## Density of Mg2C (antifluorite) as a function of strain along [001] under uniaxial stress

A target density of 2.61 g/cm³, with a tolerance of 0.01 g/cm³, is set for Mg2C (antifluorite). The required strain along [001] under uniaxial stress is located by calculations with r2SCAN+D4 in VASP. Calculations can be carried out at -3.6, -2.4, -1.2 and 0 % and at no other settings.

At −1.2 %, a value of 2.58 g/cm³ is obtained in the first run.

Because stretching a crystal usually lowers its density, and the value so far is too low, the search was moved to −2.4 %. A value of 2.62 g/cm³ was found. The tolerance is met, and the search is concluded after two runs.